The search covers 12 crystals of two elements. The goal is a Young's modulus of 417.1 GPa within 20.0 GPa, calculated for each candidate in turn with MS2 in VASP. The following table shows, for each candidate, the volume per atom that earlier calculations report.

```json
[
  {"candidate": "GaN (rock salt)", "volume per atom (Å³)": 9.30},
  {"candidate": "InSb (zinc blende)", "volume per atom (Å³)": 34.70},
  {"candidate": "PbS (rock salt)", "volume per atom (Å³)": 26.03},
  {"candidate": "ScN (rock salt)", "volume per atom (Å³)": 11.38},
  {"candidate": "ScAl (CsCl type)", "volume per atom (Å³)": 18.83},
  {"candidate": "InSb (rock salt)", "volume per atom (Å³)": 27.27},
  {"candidate": "InAs (zinc blende)", "volume per atom (Å³)": 28.37},
  {"candidate": "TiN (rock salt)", "volume per atom (Å³)": 9.49},
  {"candidate": "GaN (wurtzite)", "volume per atom (Å³)": 11.18},
  {"candidate": "TaC (rock salt)", "volume per atom (Å³)": 11.00},
  {"candidate": "InN (rock salt)", "volume per atom (Å³)": 12.49},
  {"candidate": "MgTe (NiAs type)", "volume per atom (Å³)": 25.88}
]
```

For crystals of two elements, previous calculations show that volume per atom and Young's modulus mostly move in opposite directions. A larger volume per atom thus points to a lower Young's modulus, and we choose accordingly. You start with MgTe, which gives 60.4 GPa. That is too low, so the next candidate has a smaller volume per atom: TiN, with 9.49 Å³. It gives 500.7 GPa. A linear estimate from the last two results points to a volume per atom near 12.60 Å³. The closest remaining candidate is InN (12.49 Å³), which yields 245.6 GPa. The last two points suggest, on a straight line, a volume per atom of roughly 10.47 Å³. Among the remaining crystals TaC is closest, at 11.00 Å³. Its result is 558.1 GPa. To bring the value down, you take ScN, with a larger volume per atom (11.38 Å³), and obtain 411.8 GPa. The value is close enough to 417.1 GPa, so this crystal is the answer.